## Using the biaxial strain in the (0001) plane to reach a given strain normal to the plane for In6PN5 (P3m1)

For In6PN5 (P3m1), which biaxial strain in the (0001) plane gives a strain normal to the plane of −1.16 %, to within 0.10 %? Calculations with PBEsol, run in VASP 6.6.1, will tell us. The runs are restricted to -1.6, -0.8, +0.8 and +1.6 %, and no other settings can be used.

A first run at −0.8 % yields 0.62 %. The current value is too high, and a crystal that is stretched in a plane usually gets thinner across it. This points towards +0.8 %, where the result is −0.60 %. A straight line through the last two runs reaches the target at about +1.53 %. The nearest available setting is +1.6 %, which gives −1.21 %. The run at +1.6 % gives −1.21 %, close enough to −1.16 %. The search is complete after three runs.

The runs discussed so far are summarised below, in the order in which they were performed.

| strain (%) | normal strain (%) |
|---|---|
| −0.8 | 0.62 |
| 0.8 | −0.60 |
| 1.6 | −1.21 |